**Matching a target mean nearest-neighbour distance within crystals that contain palladium**

Question: which of the 16 crystals that contain palladium reaches a mean nearest-neighbour distance of 2.1845 Å, within 0.0300 Å? It is answered by calculating one candidate at a time with r2SCAN+rVV10 in VASP.

Each candidate's mean atomic mass is listed here:

| candidate | structure | mean atomic mass (u) |
|---|---|---|
| PdPtS2 | I4_122 | 91.4 |
| LiPd2Ge | Heusler | 73.1 |
| PdS2 | Pbca | 56.8 |
| FePd3 | Cu3Au type | 93.8 |
| PdBrCl | R3m | 73.9 |
| Al2AuPd | Heusler | 89.3 |
| PdAs6H12O4 | C2/m | 27.5 |
| PdSb4 | Ccce | 118.7 |
| Cs2PdI6 | I4/mmm | 126.0 |
| NiPdRuSi6 | P3m1 | 48.3 |
| PdRh3 | Cu3Au type | 103.8 |
| PdSe2 | P2_1/c | 88.1 |
| PdGeS3 | C2/m | 55.0 |
| PdMoSe4 | P2/m | 86.4 |
| Nb2PdS6 | C2/m | 53.8 |
| Au3Pd | Cu3Au type | 174.3 |

Since earlier results for crystals that contain palladium mostly pair a higher mean atomic mass with a larger mean nearest-neighbour distance, this trend directs the search. Candidate one, PdBrCl, has a mean nearest-neighbour distance of 2.5572 Å. Above the target: a lower mean atomic mass is needed, and PdAs6H12O4, at 27.5 u, gives 1.4423 Å. Next comes PdS2, whose mean atomic mass of 56.8 u is nearest to 58.4 u, where a straight line through the last two results reaches the target. It gives 2.1640 Å. This is the crystal that was looked for, so the search ends here.